To pin down the pressure at which W3MoSe8 (Pmm2) had a minimum direct gap of 0.940 eV, within 0.010 eV, a series of PBE+D3(BJ) runs was made in GPAW. Only a fixed set of settings was available for the simulations: 0, 1.5, 3 and 6 GPa.

The search began at 0 GPa, which gave 1.048 eV. The first run had used the setting at one end of the range, and its value came out too high. That left only settings on one side, so the next run used 3 GPa, which gave 0.939 eV. That settled it. The result lay within the tolerance, and two runs had been enough.